We want to find the strain along [11-20] under uniaxial stress at which Ga2AsP (R3m) has a mean nearest-neighbour distance of 2.4014 Å, give or take 0.0005 Å. The runs use PBE in VASP 6.6.1. The choice is limited to -2, -1, 0, +1 and +2 %. Runs at other settings are not possible.

The search begins at 0 %, with a result of 2.4108 Å. The result so far is too high, and stretching a crystal usually moves its atoms apart. On that basis the search continues with -1 %, which returns 2.4062 Å.

From the last two runs, a linear estimate gives about -2.0 %. At -2 %, the nearest available setting, the result is 2.4017 Å. This meets the target of 2.4014 Å within the tolerance, so no further runs are needed.

The table below lists all of the runs described above, in the order in which they were made.

<table>
<tr><th>strain (%)</th><th>mean nearest-neighbour distance (Å)</th></tr>
<tr><td>0</td><td>2.4108</td></tr>
<tr><td>-1</td><td>2.4062</td></tr>
<tr><td>-2</td><td>2.4017</td></tr>
</table>